Out of 14 arsenic-doped crystals that contain phosphorus, we look for one with a change in volume per atom of 0.976 %, within 0.050 %, and compute the change in volume per atom one candidate at a time with PET-OMat-S in UPET. We know the distance to the site's neighbours of every candidate from earlier calculations. The table shows them.

```
candidate  crystal structure                      defect  mean distance to neighbours (Å)
YPO4                I4_1/amd  As-doped, cell of 36 atoms                             1.71
Mg2PN3                Cmc2_1  As-doped, cell of 36 atoms                             2.18
Al5GaP6                   Pm  As-doped, cell of 24 atoms                             2.45
AlGa3P2N2                 Pm  As-doped, cell of 32 atoms                             2.38
HfPN3                   Amm2  As-doped, cell of 30 atoms                             1.83
AlGa2PN2                  Cm  As-doped, cell of 36 atoms                             2.33
BaPd2P2                 Fmmm  As-doped, cell of 30 atoms                             2.53
Nb3P2C                   R32  As-doped, cell of 24 atoms                             2.56
LiMgP           half-Heusler  As-doped, cell of 48 atoms                             2.64
ZnGaPS                   R3m  As-doped, cell of 28 atoms                             2.40
Mg3P2                   Ia-3  As-doped, cell of 40 atoms                             2.65
AlGa3P4                P-4m2  As-doped, cell of 32 atoms                             2.45
PtP2                    Pa-3  As-doped, cell of 48 atoms                             2.43
SrCuP               P6_3/mmc  As-doped, cell of 24 atoms                             2.47
```

If we look at earlier results for arsenic-doped crystals that contain phosphorus, a larger distance to the site's neighbours mostly comes with a smaller change in volume per atom. We choose the next candidate with that in mind.

1. Our first calculation, for As-doped LiMgP, gives a change in volume per atom of 0.598 %.
2. Since we're below the target, we try As-doped Nb3P2C, with its smaller distance to the site's neighbours of 2.56 Å. It gives 1.002 %.

This crystal fits 0.976 %, and the search ends here after two runs.